**Screening of point defects in crystals that contain niobium for a chosen gap between filled and empty levels**

The question is which of 12 point defects in crystals that contain niobium has a gap between filled and empty levels of 5.1 eV, within 0.2 eV. The gap between filled and empty levels is calculated with HSE06 in the unnamed plane-wave code, one candidate at a time.

Earlier calculations give the change in volume per atom for every candidate. The table lists them.

| candidate | crystal structure | defect | change in volume (%) |
|---|---|---|---|
| LaNbO4 | I4_1/a | 12.5% Hf | 0.246 |
| Mg3Nb6O11 | P-3m1 | As-doped, cell of 40 atoms | 3.506 |
| Nb2O5 | C2/c | Pt-doped, cell of 28 atoms | -0.833 |
| Nb2FePtSn2 | I-42d | P-doped, cell of 24 atoms | -1.879 |
| Ca2Nb2O7 | Fd-3m | Na-doped, cell of 44 atoms | 0.066 |
| KNbO3 | P4mm | F-doped, cell of 40 atoms | -0.868 |
| NbAlO4 | C2/m | 16.7% Ga | 1.024 |
| Sr2NbAlO6 | Fm-3m | S-doped, cell of 40 atoms | 4.267 |
| HfNb3O6 | R-3 | Y-doped, cell of 40 atoms | 1.270 |
| ScNbO4 | P2/c | Ca-doped, cell of 24 atoms | 3.590 |
| Ba3Nb2O8 | R-3m | 12.5% S | 11.273 |
| La3NbO7 | Pnma | Sr-doped, cell of 44 atoms | 0.791 |

Guide for the search: earlier results for point defects in crystals that contain niobium. In these, the gap between filled and empty levels is mostly larger where the change in volume per atom is larger.

1. The first calculation is for Na-doped Ca2Nb2O7. The result is 1.0 eV.
2. The value lies below the target. So the next candidate should have a larger change in volume per atom. S-doped Sr2NbAlO6 is chosen, at 4.267 %. Its result is 4.0 eV.
3. Since the value is too low, Ba3Nb2O8 with 12.5% S follows. Its change in volume per atom of 11.273 % is larger. The calculation gives 5.1 eV.

Ba3Nb2O8 with 12.5% S gives 5.1 eV. This is close enough to 5.1 eV. In total, three runs were made.